For AlP (wurtzite), the thickness of a film with (10-10) faces is sought that gives an ionisation energy of 6.19 eV to within 0.01 eV. Each setting is evaluated with HSE06@PBE in GPAW 26.7.0. The calculations start from structures previously relaxed with PBEsol. Calculations are available only at 6.7, 10, 13.4 and 16.7 Å, so the question can be answered only for these settings.

A first calculation is made at 16.7 Å and gives 6.16 eV.

Because the opening run at the extreme end of the range already produced a value below the target, the search could move in one direction only. At 10 Å the result was 6.19 eV.

In total two runs were needed, as this result falls within the tolerance.